We have been working through 12 films that contain indium to find one with a surface energy of 0.29 J/m², within 0.03 J/m², by calculating the surface energy of each candidate in turn with LDA in the unnamed code. Previous calculations provide the mean nearest-neighbour distance for all candidates, which are summarised in the table that follows.

| candidate | crystal structure | film | mean nearest-neighbour distance (Å) |
|---|---|---|---|
| InP(10-10) | wurtzite | 14.2 Å | 2.49 |
| In4Se3(110) | Pnnm | 9.3 Å | 2.70 |
| In2S3(11-20) | R-3 | 6.5 Å | 2.44 |
| YSc2In2N5(010) | Imm2 | 6.9 Å | 2.24 |
| GaIn3Te4(100) | I-42m | 12.3 Å | 2.83 |
| Al2InBSb4(11-20) | R3m | 8.4 Å | 2.50 |
| In3AsP2(11-20) | P3m1 | 6.2 Å | 2.52 |
| Al2GaInN4(100) | I-4 | 6.8 Å | 1.84 |
| AlInP2(11-20) | R3m | 4.0 Å | 2.35 |
| In4As3N(11-20) | R3m | 8.1 Å | 2.41 |
| InCuPI(11-20) | R3m | 10.3 Å | 2.35 |
| InGaZnO4(11-20) | R3m | 6.6 Å | 1.91 |

The selection was guided by the trend seen earlier for films that contain indium, in which a larger mean nearest-neighbour distance mostly comes with a lower surface energy.

The search opened with Al2GaInN4(100), which gave 2.83 J/m².

The result was too high. We therefore chose a candidate with a larger mean nearest-neighbour distance, In4Se3(110) with 2.70 Å, and obtained 0.48 J/m².

A straight line through the last two results puts the target at a mean nearest-neighbour distance of about 2.77 Å. Of the remaining candidates, GaIn3Te4(100) comes nearest with 2.83 Å, and it gave 0.28 J/m².

With this result the sought crystal had been found, and no further candidates were examined.